The aim is to find, among 12 crystals that contain silicon, a crystal whose density is 5.009 g/cm³ within 0.200 g/cm³. Each candidate is calculated in turn with PBE in CP2K. Already available for each candidate is its mean atomic mass, as follows.

| candidate | mean atomic mass (u) |
|---|---|
| ZrPt3Si3Ge (Pm) | 104.2 |
| Pd4SiGe (Pmmn) | 87.7 |
| SiGe4SnN8 (Pm) | 39.2 |
| Ni3IrSi2Ge2 (I4mm) | 71.2 |
| HfSiGeSnO8 (P-1) | 43.8 |
| Ni2Si (I4/mmm) | 48.5 |
| TaSi (I-4m2) | 104.5 |
| NbSiGeC (P3m1) | 51.4 |
| Si2Ge3SnN8 (Pm) | 36.1 |
| HgSiAsN (P3m1) | 79.4 |
| HfWSi2Ge2 (C2) | 94.0 |
| Si2GeC (Pm) | 35.2 |

Among crystals that contain silicon, a higher mean atomic mass mostly goes with a higher density, according to earlier results. The choice of candidate follows this.

The first candidate is Ni2Si, and its density comes out as 6.426 g/cm³. That is too high, so a crystal with a lower mean atomic mass comes next: Si2GeC, with 35.2 u. It gives 3.842 g/cm³. A linear estimate puts the target near a mean atomic mass of 41.2 u, so SiGe4SnN8, the nearest remaining at 39.2 u, comes next. The result is 4.942 g/cm³. It is therefore the crystal that was sought, and no further candidates need checking.